# Effective hole mass of RbI (rock salt) as a function of pressure

The aim is to find the pressure at which RbI (rock salt) has an effective hole mass of 1.02 mₑ, within 0.02 mₑ. The effective hole mass is calculated with r2SCAN in VASP 6.6.1. The available settings are limited to 0, 1.5, 3 and 4.5 GPa.

The first run, at 0 GPa, gives 1.22 mₑ. Settings on only one side remain after the first run, at an extreme setting, returned a value that is too high. Running 3 GPa next gives 0.92 mₑ. A straight line through the two latest runs meets the target at roughly 2.0 GPa. The next run is therefore at 1.5 GPa, the nearest available setting, giving 1.03 mₑ. The result lies within the tolerance, so the search stops here.